This section searches 13 crystals of space group P4/mmm that contain rhodium for a lattice parameter a of 2.72 Å, with a tolerance of 0.06 Å. Each candidate is calculated in turn with LDA using GPAW.

The mean atomic mass of each candidate is already known and is listed below.

| candidate | mean atomic mass (u) |
|---|---|
| NbRh | 97.9 |
| NbAg2Rh | 102.9 |
| VRh | 76.9 |
| Al2CuRh | 55.1 |
| Al2RhIr | 87.3 |
| Al4Ni2AgRh | 54.5 |
| NbAlRh2 | 81.4 |
| AlCuRh2 | 74.1 |
| NbCo2Rh | 78.4 |
| Al4CoRh | 45.0 |
| PtRh | 149.0 |
| NbRhIr2 | 145.1 |
| TiAl5Rh | 40.8 |

For crystals of space group P4/mmm that contain rhodium, earlier results indicate that the mean atomic mass and the lattice parameter a mostly move in opposite directions: a higher mean atomic mass tends to accompany a smaller value of lattice parameter a. The choice of candidates follows this.

The calculation for NbAlRh2, taken first, yields 2.85 Å. Because the result is too high, NbRh is calculated next. Its mean atomic mass of 97.9 u is higher, and it yields 2.81 Å. The last two results, joined by a straight line, point to a mean atomic mass of about 135.0 u. NbRhIr2, with 145.1 u, is the closest remaining candidate and gives 3.85 Å. Contrary to the rule of thumb, NbRhIr2 lies further from the target than the previous candidate. Other factors besides the mean atomic mass evidently matter, and the search goes on. Because the result is too high, PtRh is calculated next. Its mean atomic mass of 149.0 u is higher, and it yields 2.71 Å. This is the crystal that was looked for, and the search ends.